## Searching among crystals of four elements for a wanted formation energy

There are 12 crystals of four elements to choose from. The target is a formation energy of -0.95 eV/atom, with a tolerance of 0.09 eV/atom. The candidates are calculated one after another with PBEsol in the unnamed code. The next table shows one value per candidate. It is the mean nearest-neighbour distance, taken from earlier calculations.

```
candidate,mean nearest-neighbour distance (Å)
SiGeSn2O8 (Immm),1.86
Al2GaBiAs2 (P3m1),2.50
Cd2SiGeO6 (R3),1.89
Ti4Pd3PtGe4 (P-43m),2.55
BaSrPCl (P4/mmm),3.12
Zn3CdHg2O6 (Cm),2.05
Ga3InSbAs3 (Cm),2.50
Sr2VMnO6 (P4/mmm),2.04
Mg2CdWTe6 (Imm2),2.67
AlGa2In2N5 (I-4m2),1.98
Mg2AlInO5 (P6_3/mmc),1.95
ZrHfTi2Se8 (Pm),2.60
```

Earlier results for crystals of four elements show a trend. Those with a larger mean nearest-neighbour distance mostly have a higher formation energy. We use this to guide the choice. I started with Cd2SiGeO6. The calculation gives -1.80 eV/atom. The value lies below the target. A crystal with a larger mean nearest-neighbour distance is therefore next. This is Zn3CdHg2O6, at 2.05 Å. The result is -0.96 eV/atom. The result lies within the tolerance. This crystal is the answer, found after two runs.